Screening of crystals of the CsCl type for a chosen maximum atomic spin moment

Target: a maximum atomic spin moment of 1.6 μB, within 0.1 μB. Candidates: 9 crystals of the CsCl type. Each is calculated in turn with LDA in the unnamed code.

For each candidate, the mean nearest-neighbour distance was calculated earlier. The table below collects these values.

```
candidate  mean nearest-neighbour distance (Å)
MnPt                                      2.63
MnNi                                      2.45
FeCo                                      2.39
FeNi                                      2.40
MnFe                                      2.37
MnPd                                      2.62
MnAl                                      2.49
FePt                                      2.58
FePd                                      2.57
```

Earlier results for crystals of the CsCl type show a trend. Those with a larger mean nearest-neighbour distance mostly have a larger maximum atomic spin moment. This guides the choice of candidates. First, FeNi is tried. Its maximum atomic spin moment is 2.5 μB. Since the value is too high, MnFe follows. Its mean nearest-neighbour distance of 2.37 Å is smaller. The calculation gives 1.6 μB. The condition is fulfilled by this crystal. No further candidates are examined.